I wanted to know at which strain along [010] under uniaxial stress the band gap of GaInN2 (Pmn2_1) would come to 0.35 eV, within 0.01 eV. This was worked out with PBE calculations in VASP 6.6.1. The only settings at which runs could be carried out were -2, -1, 0, +1 and +2 %.

The search began at 0 %, with a result of 0.31 eV. The value was below the target. Since one run could not show the direction, a second run was made at +2 %, which gave 0.23 eV. A linear estimate from the last two runs put the target at about −1.0 %. The closest setting available was −1 %, and the run there gave 0.35 eV. This met the target of 0.35 eV within the tolerance, so the search was complete.